Goal: a band gap of 0.72 eV for Sb2O5 (P2_1/c), within 0.01 eV, by adjusting the pressure. All runs use PBEsol in the unnamed plane-wave code. The available settings are 0, 2.5, 5 and 10 GPa. I cannot run the calculation at any other value.

My first run is at 0 GPa and gives 0.44 eV.

Run one was made at the extreme setting and fell short of the target. With the remaining settings all on one side, 5 GPa came next. Its result was 0.58 eV.

Drawing a straight line through the last two points, I expect the target at about 10.0 GPa. The run at 10 GPa, the nearest setting, gives 0.72 eV.

With that, the target is met and no further runs are needed.

Below is the full list of runs described above, from first to last.

| pressure (GPa) | band gap (eV) |
|---|---|
| 0 | 0.44 |
| 5 | 0.58 |
| 10 | 0.72 |